Our task is to locate the pressure that brings the mean nearest-neighbour distance of CoPtW2 (Pmm2) to 2.6665 Å, within 0.0010 Å, by means of PBEsol calculations in GPAW. The search is restricted to the settings at which runs can be performed, namely 0, 2, 4 and 8 GPa.

The calculation at 8 GPa, our starting point, gives 2.6517 Å.

Because pressure usually brings the atoms closer together, a result that is too low tells us on which side of the current setting to look. The next run uses 2 GPa and yields 2.6669 Å.

The result therefore meets the target within the tolerance. In total, two runs were needed.

By interpolation between the runs, a value of precisely 2.6665 Å would be expected at about 2.16 GPa.